Calculations with PBE in Quantum ESPRESSO 7.5 were used to find the strain along [0001] under uniaxial stress at which the volume per atom of ZrNb2V3N6 (P3m1) is 9.999 Å³, within 0.010 Å³. The setting can only take the values -1, 0, +1 and +2 %.

I began at +2 % and got 10.031 Å³. The last value is too high, and stretching a crystal usually gives it more volume. The next setting is therefore +1 %, with a result of 9.973 Å³. The search ends without a setting inside the tolerance. 9.999 Å³ lies between the results of the neighbouring settings +1 % and +2 %. Of the two, +1 % is closer, with 9.973 Å³. Drawing a straight line between both results gives about +1.4 % at the target.